## Which biaxial strain in the (0001) plane gives Mo2SeS3 (P-3m1) the density we want?

The task is to find the biaxial strain in the (0001) plane at which Mo2SeS3 (P-3m1) has a density of 5.45 g/cm³, within 0.01 g/cm³, using MACE-MPA-0+D3(BJ) calculations in MACE. The calculations can only be run at a fixed set of settings: 0, +1, +2 and +3 %.

To begin with, a calculation at 0 % yields 5.53 g/cm³.

It is well established that stretching a crystal usually lowers its density. Given that the current value is too high, +1 % is the natural next choice, and it yields 5.45 g/cm³. That is within the tolerance, so the search ends after two runs.